Among 11 films that contain bromine, which reaches an electron affinity of 3.482 eV to within 0.100 eV? GPAW calculations with HSE06@PBE, one candidate at a time, will tell. Structures were relaxed beforehand with PBE. The band gap of each candidate is known from earlier calculations:

| candidate | crystal structure | film | band gap (eV) |
|---|---|---|---|
| Cs3HBr2(11-20) | P-6m2 | 7.3 Å | 3.10 |
| WSBr(001) | F-43m | 15.1 Å | 1.42 |
| LaSeBr(010) | Pnma | 9.0 Å | 3.38 |
| Cd3Br2F4(111) | – | 10 Å, Br at the surface | 3.12 |
| KBrO3(11-20) | R3m | 6.0 Å | 6.29 |
| CsAlBr4(001) | Pnma | 10.3 Å | 5.51 |
| RbAuBr3(010) | C2/m | 11.2 Å | 1.64 |
| CsLiBr2(100) | P4/nmm | 7.8 Å | 5.18 |
| AgBr(001) | rock salt | 5.8 Å | 2.56 |
| Li5I3Br2(110) | – | 11 Å, Br at the surface | 4.11 |
| CsKBr2(11-20) | R-3m | 7.4 Å | 4.62 |

The band gap serves as a guide here, since earlier results for films that contain bromine show that a larger band gap mostly comes with a smaller electron affinity.

1. We start with Cs3HBr2(11-20) and obtain 1.087 eV.
2. The result is below the target. We move to a smaller band gap and take WSBr(001) (1.42 eV), which gives 3.451 eV.

This is the crystal that was looked for. Total: two runs.